Which of 11 crystals that contain silicon has a minimum direct gap of 2.87 eV, within 0.10 eV? The minimum direct gap is calculated with HSE06@PBE in GPAW 26.7.0, one candidate at a time. Geometries come from an earlier relaxation with PBE.

The mean atomic mass of each candidate is already known:

| candidate | mean atomic mass (u) |
|---|---|
| SiGeSnN4 (Pm) | 39.35 |
| Si2GeN4 (I-42d) | 26.40 |
| SiGe2SnO8 (Cmm2) | 35.00 |
| RbInSiO4 (P6_3) | 41.77 |
| SnSiO4 (P-3m1) | 35.13 |
| Cd2SiO4 (I-42d) | 45.27 |
| Si2GeCO8 (P3) | 22.40 |
| Li2CdSiSe4 (I-4) | 58.78 |
| Si3Sn (R3) | 50.74 |
| Hf2SiGeO8 (R3m) | 48.81 |
| SiO2 (P4_2/mnm) | 20.03 |

Earlier results for crystals that contain silicon show that those with a higher mean atomic mass mostly have a smaller minimum direct gap. This guides the choice of candidates. First run: SnSiO4, giving 3.51 eV. The result is above the target. We move to a higher mean atomic mass and take SiGeSnN4 (39.35 u), which gives 2.86 eV. That is the crystal sought. Search complete after two runs.